**Adjustment of thickness of a film with (11-20) faces to reach a target minimum direct gap in CaCu2S2 (P-3m1)**

Calculations with PBEsol in SIESTA are used to find the thickness of a film with (11-20) faces at which the minimum direct gap of CaCu2S2 (P-3m1) comes to 1.895 eV, to within 0.020 eV. Calculations are available only at 3.8, 7.7, 11.5 and 15.4 Å.

At 15.4 Å, the starting point, the calculation gives 1.476 eV. A value that is too low at the very edge of the range leaves only one direction open. Accordingly, 11.5 Å is tried next, with a result of 1.490 eV. The change was in the right direction, though insufficient. Continuing further, a run at 3.8 Å gives 1.883 eV. This is within the tolerance of the target, and the search ends here.